The task is to find the biaxial strain in the (110) plane at which NaTaSO2 (P4/mmm) has an in-plane stress of 4.51 GPa. A result within 0.50 GPa counts. We use MACE-MPA-0+D3(BJ) in MACE. Our choice is limited to -2, -1, +1 and +2 %. Any other setting is outside what we can compute.

The first run is at +1 %. It gives 2.37 GPa.
We are too low at the moment. Recall that more stretching needs more tensile stress. This points us to +2 %, which gives 4.53 GPa.
This is close enough to the target of 4.51 GPa. We stop here.